Using PBEsol+DMFT in w2dynamics, we search 14 crystals that contain oxygen for one with a band gap of 1.02 eV, allowing a deviation of 0.10 eV. Candidates are calculated one at a time. The structures used here come from an earlier relaxation with HSE06, not with the method of the present calculations. DMFT describes the paramagnet at 600 K. We already have the mean atomic mass for all candidates, as listed below.

| candidate | mean atomic mass (u) |
|---|---|
| RuPb2BiO6 (Fm-3m) | 82.04 |
| CaNiO2 (Cmcm) | 32.69 |
| BaCaInRuO6 (F-43m) | 48.93 |
| Sr2RuBiO6 (Fm-3m) | 58.13 |
| TiO2 (Pbcn) | 26.62 |
| La2TiInO6 (R-3) | 53.65 |
| SrMnTeO6 (P312) | 40.68 |
| CaNbNO2 (P4mm) | 35.80 |
| MgVO3 (Cmcm) | 24.65 |
| Mg4VO5 (I4/m) | 22.82 |
| Ca2ScRuO6 (C2/m) | 32.22 |
| CoAs2O6 (P-31m) | 33.86 |
| BaNbNO2 (P4mm) | 55.25 |
| Co2As2O7 (C2/m) | 34.52 |

In earlier results for crystals that contain oxygen, the mean atomic mass and the band gap mostly move in opposite directions, so a higher mean atomic mass points to a smaller band gap. This guides the choice. We begin with CaNiO2. Its band gap comes out as 1.89 eV. Too high. The next choice is SrMnTeO6, with a higher mean atomic mass of 40.68 u, and it yields 2.75 eV. The result for SrMnTeO6 moved away from the target, against the rule of thumb. So the mean atomic mass is not all that counts. The search goes on. Since the result is above the target, we look for a higher mean atomic mass. Sr2RuBiO6, at 58.13 u, gives 0.25 eV. The linear estimate from the last two results is a mean atomic mass of about 52.76 u. The closest remaining candidate is La2TiInO6, with 53.65 u, and it yields 1.09 eV. With a result this close to 1.02 eV, this crystal is the answer, found after four runs.